The task is to find which of 12 crystals of space group P4/mmm has a volume per atom of 15.5 Å³, within 0.8 Å³. The volume per atom is calculated for one candidate at a time, with PET-OMat-S in UPET. The candidates and their known mean atomic mass are listed below.

| candidate | mean atomic mass (u) |
|---|---|
| Zr2NiPd | 86.9 |
| Mn6PtOsN2 | 74.3 |
| Cs2InAuI6 | 133.9 |
| FeNi6Pd | 64.3 |
| ScNbCd2O6 | 45.9 |
| HfSiN2 | 58.6 |
| Ta3Si5 | 85.4 |
| Sr2NbFeO6 | 42.0 |
| MnFePd2 | 80.9 |
| CdPbO2 | 87.9 |
| MgCoNi2C | 42.5 |
| SnPbTeSe | 133.1 |

For crystals of space group P4/mmm, earlier results link mean atomic mass and volume per atom. A higher value of one mostly comes with a higher value of the other. The choice of candidates follows this.

A first calculation for FeNi6Pd yields a volume per atom of 11.5 Å³.

The target is higher than this. A higher mean atomic mass is needed. Mn6PtOsN2, with 74.3 u, yields 11.5 Å³.

This result is too low. A crystal with a higher mean atomic mass is therefore next. This is Zr2NiPd, with a mean atomic mass of 86.9 u. It gives 17.6 Å³.

The straight line through the last two results points to a mean atomic mass of about 82.6 u. The next candidate is MnFePd2, at 80.9 u. Its value is 14.4 Å³.

A linear estimate from the last two results gives a mean atomic mass of about 83.0 u. The closest remaining candidate is Ta3Si5, with 85.4 u. Its result is 15.3 Å³.

The target of 15.5 Å³ is reached within the tolerance. This crystal is the answer, found after five runs.